Using CP2K with LDA, I searched for the share of Ge replaced by C at which the mean nearest-neighbour distance of SiGe (zinc blende) comes to 2.3625 Å, within 0.0300 Å. The runs are limited to the following settings: 0, 25, 50, 75 and 100 %.

The first calculation, at 75 %, gives 1.9738 Å. The value is below the target, but one run says nothing about the slope. A second run at 25 % gives 2.1251 Å. That moved toward the target but fell short. The next run, at 0 %, gives 2.3736 Å. Close enough to the target of 2.3625 Å. Done after three runs. If one wanted exactly 2.3625 Å, interpolation points to about 1.1 %.